### A survey of crystals that contain nitrogen for a chosen effective electron mass

Which of 12 crystals that contain nitrogen has an effective electron mass of 0.55 mₑ, within 0.02 mₑ? To find out, the effective electron mass is calculated for one candidate at a time with PBEsol in Quantum ESPRESSO 7.5. The structures used here were not relaxed with the same method but had been relaxed beforehand with PBE. Earlier calculations give the minimum direct gap of each candidate, and these values are listed in the table below.

```
candidate	structure	minimum direct gap (eV)
YGaBN3	P3m1	1.310
YGaN2	P-4m2	1.615
BN	wurtzite	8.138
H4NF	P6_3mc	6.329
Si3Ge3N8	P-6	2.962
Al3GaIn2N6	P3m1	1.000
YGa2N3	P3m1	1.278
Al2GaInN4	P3m1	1.113
InBN2	R3m	0.754
ScInN2	Cm	1.402
InBN2	P3m1	0.741
AlNO4	P3_121	5.404
```

For crystals that contain nitrogen, earlier results suggest that the minimum direct gap and the effective electron mass tend to rise together: a larger minimum direct gap mostly comes with a larger effective electron mass. This guides the choice of candidates.

For the first candidate, YGa2N3, the effective electron mass is found to be 0.15 mₑ. The result falls short of the target. We therefore choose H4NF, with its larger minimum direct gap of 6.329 eV, and the calculation gives 0.63 mₑ. A straight line through the last two results puts the target at a minimum direct gap of about 5.487 eV. Of the candidates left, AlNO4 comes nearest, at 5.404 eV, and it gives 0.56 mₑ. Because this result meets the target of 0.55 mₑ within the tolerance, this crystal is the one the search was after.